At what biaxial strain in the (11-20) plane does the mean nearest-neighbour distance of TiTa2C3 (P-3m1) reach 2.163 Å, within 0.003 Å? To be settled by SevenNet-l3i5 calculations in SevenNet. Calculations are limited to the settings -2.25, -1.5, -0.75 and 0 %.

Starting at 0 % gives 2.215 Å. -1.5 % next, because the value is too high and stretching a crystal usually moves its atoms apart. Result: 2.180 Å.

From a linear estimate the target lies at about -2.23 %. The run at -2.25 %, as near as is available, gives 2.162 Å. That meets the target of 2.163 Å within tolerance. No further runs needed.